**Finding the pressure that gives ScS (rock salt) a chosen mean nearest-neighbour distance**

For ScS (rock salt), a mean nearest-neighbour distance of 2.5548 Å is targeted, with a tolerance of 0.0030 Å. The pressure is varied, and each setting is calculated with PET-OMAD-S in UPET 0.3.1. The available runs cover the settings 0, 2.5, 5 and 7.5 GPa. No other setting can be run.

The initial setting is 0 GPa. It gives 2.5725 Å. The last result was too high. The correction follows from the fact that pressure usually brings the atoms closer together. The next run was made at 5 GPa. This gave 2.5349 Å. A linear estimate puts the target at roughly 2.4 GPa. The nearest setting, 2.5 GPa, gives 2.5528 Å. This value is within the tolerance. The search ends after three runs.